PBE calculations in Quantum ESPRESSO 7.5 are used to find the pressure that gives Si5Ge (P3m1) a mean nearest-neighbour distance of 2.357 Å. A result within 0.001 Å counts as a match. Calculations can be run at 0, 1, 2 and 3 GPa and at no other settings.

First run: 2.374 Å at 0 GPa. The last result was too high. The choice of the next setting follows from the fact that pressure usually brings the atoms closer together. That setting is 2 GPa. It yields 2.357 Å. The search ends here, after two runs. The result is within the tolerance.